At what biaxial strain in the (001) plane does ScGaInN3 (Imm2) get an in-plane stress of 1.967 GPa, within 0.400 GPa? Calculations with PBEsol in VASP answer that. Settings other than -2.4, -1.2, +1.2 and +2.4 % could not be run, so only those values are covered.

The first run, at -1.2 %, gives -2.030 GPa. The value so far is too low. Since more stretching needs more tensile stress, the next setting to try is +2.4 %, which gave 3.380 GPa. Linearly, the last two runs point to about +1.5 %. I used +1.2 %, the nearest setting, and got 1.797 GPa. That is within tolerance of the target, so the search stops here.